## Selection of a crystal with a given minimum direct gap from crystals that contain selenium

This search determines which of 12 crystals that contain selenium reaches a minimum direct gap of 0.738 eV within 0.020 eV. The minimum direct gap is obtained with revPBE+D3(BJ) in VASP 6.6.1, for one candidate per run. Structures used in these calculations had been relaxed with PBE+D3(BJ). Each candidate is listed with its mean atomic mass, which does not need to be calculated.

| candidate | structure | mean atomic mass (u) |
|---|---|---|
| ZnSnSe2 | R3m | 86 |
| Ga3Te2Se | C2/m | 91 |
| CdSbSe3 | C2/m | 94 |
| Ga2TeSe | P3m1 | 87 |
| Al4Se3S3 | P2/m | 44 |
| GaIn3Se4 | P3m1 | 91 |
| Bi4SeS5 | Pm | 108 |
| Ga2SeS | P-6m2 | 63 |
| SiSnSe2S2 | Pm | 61 |
| Bi2TeSeS | R3m | 131 |
| BiSb3Te3Se3 | Pm | 119 |
| GaIn3Se2S2 | P3m1 | 80 |

Selection rule, valid for crystals that contain selenium: a higher mean atomic mass mostly indicates a smaller minimum direct gap, according to earlier results.

1. The search begins with BiSb3Te3Se3, which gives 0.237 eV.
2. The value is too low. ZnSnSe2, with its lower mean atomic mass of 86 u, is calculated next and yields 0.734 eV.

The value lies within the tolerance around the target of 0.738 eV, so this crystal is the one sought.